We want the thickness of a film with (11-20) faces at which ZnSiN2 (R3m) has a surface energy of 1.03 J/m², give or take 0.01 J/m², and find it with SevenNet-l3i5 in SevenNet. Any answer must be taken from the settings that can actually be run, which are 4.6, 6.1, 7.6 and 9.2 Å.

The first run, at 6.1 Å, gives 1.11 J/m². That is too high, and a single run does not show which way to go, so a second run is made at 7.6 Å. It gives 1.09 J/m². Since the last step fell short of the target while moving the right way, we continue to 9.2 Å. The result is 1.03 J/m². This meets the target of 1.03 J/m² within the tolerance, so no further runs are needed.

Summary of runs, earliest first:

| thickness (Å) | surface energy (J/m²) |
|---|---|
| 6.1 | 1.11 |
| 7.6 | 1.09 |
| 9.2 | 1.03 |